# Finding a chosen minimum direct gap among crystals that contain nitrogen

Here the question is which of 11 crystals that contain nitrogen gives a minimum direct gap of 2.778 eV. A deviation of 0.100 eV is allowed. The minimum direct gap is calculated candidate by candidate, using HSE06 in VASP 6.6.1. Before these calculations, the structures were relaxed. The method for that step was r2SCAN. The mean atomic mass is already available for all candidates. The table gives it.

```
candidate,structure,mean atomic mass (u)
Ga4SbN3,P6_3mc,55.33
ScIn3N4,Pm-3m,55.68
CaMg2N2,P-3m1,23.34
Al6C3N2,R-3m,20.54
ScAl2BN4,P3m1,20.72
Y6ScBN8,P2/m,43.83
AlGaIn4N6,Cm,53.34
ScBN2,P3m1,20.95
GaIn5N6,P3m1,60.66
Pt2PN3,P2_1,77.19
Sc4Al3N7,R-3m,25.63
```

Earlier results for crystals that contain nitrogen show a trend. Those with a higher mean atomic mass mostly have a smaller minimum direct gap. This guides the choice.

1. AlGaIn4N6 is calculated first. The result is 1.708 eV.
2. The result is below the target. A crystal with a lower mean atomic mass is needed. Sc4Al3N7 has a mean atomic mass of 25.63 u, and it gives 2.844 eV.

That is close enough to 2.778 eV. So this crystal is the answer. It took two runs.